To find which of 15 crystals that contain titanium reaches a formation energy of -0.8845 eV/atom within 0.1000 eV/atom, candidates are calculated in turn with MACE-MPA-0 in MACE.

The mean nearest-neighbour distance of each candidate is already known from earlier calculations and is listed in the table below.

```
candidate,structure,mean nearest-neighbour distance (Å)
TiSiN2O,P2_1,1.724
NaTiTa2O6,Fm-3m,2.159
Ti2AsC,R-3m,2.280
NaTi2SbC,P4/mmm,2.343
CaTiO3,Imma,2.044
TiCrCuS4,Imma,2.318
TiAl3Ir2,P-3m1,2.628
NaTi2PC,P4mm,2.260
TiAl2,fluorite,2.655
Ca2TiSnO6,P4/mmm,2.115
ZrTiN2,P-3m1,2.206
LaTiAl2O6,P-3m1,1.943
TiAlN2,P3m1,1.927
SrTi2PbO6,P4/mmm,2.137
TiTaVSi6,P2,2.519
```

In earlier results for crystals that contain titanium, candidates with a larger mean nearest-neighbour distance have mostly had a higher formation energy. This is used here to narrow the choice.

For CaTiO3, the first candidate, the result is -3.2852 eV/atom. Since the last result is too low, TiAl3Ir2 is chosen next for its larger mean nearest-neighbour distance of 2.628 Å. The calculation gives -0.4907 eV/atom. A straight line through the last two results puts the target at a mean nearest-neighbour distance of about 2.546 Å. Of the candidates left, TiTaVSi6 (2.519 Å) comes nearest, and it gave -0.4997 eV/atom. The result lies above the target, so the next choice is NaTi2SbC, with a smaller mean nearest-neighbour distance of 2.343 Å. This gives -0.1684 eV/atom. The result for NaTi2SbC went in the opposite direction to what the rule of thumb suggests, so the mean nearest-neighbour distance is not the whole story. We go on with the search. Since the last result is too high, NaTiTa2O6 is chosen next for its smaller mean nearest-neighbour distance of 2.159 Å. The calculation gives -2.4402 eV/atom. Joining the last two results with a straight line points to a mean nearest-neighbour distance of about 2.285 Å. Among those still untried, Ti2AsC (2.280 Å) is nearest, and its result is -0.8695 eV/atom. This crystal is therefore the one that was looked for, and the search ends here.